The goal is to find the share of Cd replaced by Mg at which the Young's modulus of CdTe (zinc blende) comes to 32.6 GPa, give or take 0.6 GPa. The tool for this is PET-OMAD-S, run in UPET 0.3.1. Runs were possible at a fixed set of values, namely 0, 25, 50, 75 and 100 %.

At 0 %, the first calculation yields 36.9 GPa. The first run sat at one end of the range of settings, and its result came out too high. That leaves settings on one side only. The next run, at 50 %, gives 30.4 GPa.

A linear estimate from the last two runs puts the target near 33 %. We run at 25 %, the nearest setting. The result is 32.8 GPa. The value falls within the tolerance. With three runs, the search is complete.